### Matching a target longitudinal speed of sound within crystals that contain sulfur

This search goes through 16 crystals that contain sulfur to find one with a longitudinal speed of sound of 5.9 km/s, within 0.2 km/s. The longitudinal speed of sound is calculated for one candidate at a time, using r2SCAN in VASP 6.6.1. Here is the volume per atom of each candidate, taken from earlier calculations.

| candidate | structure | volume per atom (Å³) |
|---|---|---|
| K8Se3S | Pm-3m | 36.787 |
| Al4SeC2S | I-4 | 15.790 |
| Sn2SO3 | R-3m | 16.551 |
| Mg5Se4S | Immm | 19.811 |
| PbS | rock salt | 26.662 |
| MgS2 | C2/m | 20.390 |
| SO3 | R-3c | 7.690 |
| Hg2SeS | P3m1 | 27.907 |
| Ga2TeS2 | I4_1md | 25.973 |
| BeSO4 | I-4 | 11.549 |
| Cd2SeS | R-3m | 21.722 |
| Sn3PbSeS3 | P4/mmm | 25.791 |
| HgS | P3_221 | 25.409 |
| BaS2 | C2/c | 29.736 |
| HgS | wurtzite | 26.195 |
| Sr3SiS | Imma | 34.287 |

The choice is guided by a trend seen in earlier results for crystals that contain sulfur: the ones with a larger volume per atom mostly have a lower longitudinal speed of sound.

Starting with Sr3SiS, we get 4.1 km/s.

Too low, so the next candidate should have a smaller volume per atom. We take Hg2SeS (27.907 Å³) and get 3.1 km/s.

The result for Hg2SeS went the wrong way, so the volume per atom alone does not decide it. We continue with the search. Since that falls short, we go for a smaller volume per atom. Mg5Se4S, with a volume per atom of 19.811 Å³, gives 5.8 km/s.

So this crystal matches within the tolerance, and the search stops here.